Search over pressure for a chosen basal-plane product of resistivity and mean free path in NbN (WC type)

Aim: find the pressure at which NbN (WC type) has a basal-plane product of resistivity and mean free path of 49.1 ×10⁻¹⁶ Ω m², within 0.1 ×10⁻¹⁶ Ω m². Calculations with PBEsol in VASP 6.6.1. Settings that can be run are limited to 0, 1.5, 3 and 4.5 GPa.

Run 1, at 0 GPa, gives 51.0 ×10⁻¹⁶ Ω m².
The starting setting was the end of the available range, and its value was too high. The search can move in one direction only. Next: 3 GPa, giving 49.6 ×10⁻¹⁶ Ω m².
A linear estimate gives about 4.1 GPa. Run at 4.5 GPa, nearest possible: 49.1 ×10⁻¹⁶ Ω m².
The target was 49.1 ×10⁻¹⁶ Ω m², and this result is within tolerance. Done.